**Searching crystals that contain bismuth for a target volume per atom**

Which of 11 crystals that contain bismuth has a volume per atom of 17.07 Å³, within 0.70 Å³? The volume per atom is calculated for one candidate at a time. The calculations use PBE in VASP.

The table below shows the known mean atomic mass of each candidate.

```
candidate    structure  mean atomic mass (u)
K2BiSbO6            R3                  50.5
Co7Ag2Sn2Bi       P3m1                  89.6
La2Y2Bi3Sb      P4/mmm                 150.5
InPd2BiSb2         R3m                 130.0
SnBiSbSe4        I-4m2                 109.3
Cs2VBiO4            C2                  73.7
Cu2GeBiP          P4mm                  87.9
CrBiO3             R32                  61.8
Co6SiBi4      P6_3/mmc                 110.7
InCu3AgBi        P-6m2                 103.7
Ge2BiSb3Te8       C222                 124.3
```

The choice is guided by earlier results. In crystals that contain bismuth, the mean atomic mass and the volume per atom mostly rise together. A higher mean atomic mass points to a larger volume per atom.

Start with Cs2VBiO4. The calculation gives 25.56 Å³.

The result is above the target. A crystal with a lower mean atomic mass is needed. K2BiSbO6 has a mean atomic mass of 50.5 u, and it gives 17.03 Å³.

This is the crystal we were looking for.